The question considered here is which of 15 films that contain indium has a surface energy of 0.42 J/m², within 0.05 J/m². The surface energy is calculated for one candidate at a time with r2SCAN in VASP. For each of the candidates, the mean nearest-neighbour distance is already known from previous calculations and is shown below.

```
candidate         crystal structure    film  mean nearest-neighbour distance (Å)
InSb(110)               zinc blende   9.2 Å                               2.8257
GaIn2P3(010)                   Imm2  18.2 Å                               2.4299
In3AsP2(11-20)                 P3m1   4.2 Å                               2.5084
Ga2In3P5(100)                 I-4m2   6.0 Å                               2.4464
In2Pd(010)                   I4/mmm   9.1 Å                               2.8187
In2O3(0001)                    R-3c   9.7 Å                               2.0812
InAs(001)                      Pa-3   3.8 Å                               2.5938
AlInAs2(11-20)                 P3m1  12.4 Å                               2.4887
Lu2InPd2(100)                P4/mbm   7.6 Å                               2.8192
GaIn3Te2Se2(100)                 C2  12.2 Å                               2.6725
LiInSi2O6(001)                 C2/c   5.1 Å                               1.6815
GaInTeS2(010)                  Imm2  15.0 Å                               2.4084
In4AsP3(010)                     Cm   6.3 Å                               2.5402
ScAl2InN4(11-20)               P3m1   8.3 Å                               1.9066
NaInSe2(11-20)                 R-3m   4.0 Å                               2.6759
```

For films that contain indium, previous results indicate that the surface energy is mostly lower where the mean nearest-neighbour distance is larger. The choice of the next candidate is based on this trend.

In2O3(0001) is calculated first and gives 1.36 J/m². This is too high, so a crystal with a larger mean nearest-neighbour distance is taken next: In2Pd(010), whose mean nearest-neighbour distance is 2.8187 Å. It gives 0.71 J/m². As the result exceeds the target, the next candidate should have a larger mean nearest-neighbour distance. InSb(110), with 2.8257 Å, gives 0.44 J/m². This value agrees with the target of 0.42 J/m² within the tolerance, so this crystal is the one sought.